### The ionisation energy of films that contain magnesium and the selection of a candidate

We looked for a crystal with an ionisation energy of 5.954 eV, within 0.080 eV, among 11 films that contain magnesium. Each candidate was calculated in turn with HSE06 in VASP. Before these calculations, the structures had been relaxed with a different method, PBE.

For each candidate, the band gap was available from previous calculations, as the table shows.

```
candidate         crystal structure    film  band gap (eV)
MgTe(110)               zinc blende  16.1 Å          3.212
MgSnPb4S6(110)                 P2/m   3.6 Å          0.790
MgZn2CdO4(11-20)               P3m1   8.4 Å          2.722
MgZnO2(11-20)                  R-3m   4.6 Å          1.616
MgTe2(111)                     Pa-3  12.3 Å          1.379
Mg5Se2S3(11-20)                 R3m   4.1 Å          3.893
MgPbO2(100)                  P4/nmm   9.6 Å          2.304
MgSiP2(010)                  Pna2_1   8.1 Å          2.319
MgPbTeSe(11-20)                 R3m   6.4 Å          1.295
Mg3Bi2(11-20)                 P-3m1   4.7 Å          1.470
Mg4TeSe3(11-20)                 R3m   8.7 Å          3.153
```

For films that contain magnesium, earlier work had found that the ionisation energy tended to be higher when the band gap was larger. This served as a guide in choosing candidates.

The first candidate was MgSnPb4S6(110), whose ionisation energy came out at 4.118 eV.

As the value was below the target, MgZn2CdO4(11-20) was calculated next, having a larger band gap, 2.722 eV. It gave 6.813 eV.

By a linear estimate through the last two results, the target lay at a band gap of about 2.106 eV. Of those not yet calculated, MgPbO2(100), at 2.304 eV, came closest. It gave 5.658 eV.

A linear estimate from the last two results placed the target near a band gap of 2.411 eV. The closest remaining candidate was MgSiP2(010), with 2.319 eV, which gave 6.098 eV.

The search ended without a match. Taken together with the rule that had guided it, the results indicated that the desired crystal would have its band gap between 2.304 eV and 2.319 eV, yet none of the candidates still untried fell within that range. The nearest value obtained was that of MgSiP2(010), at 6.098 eV.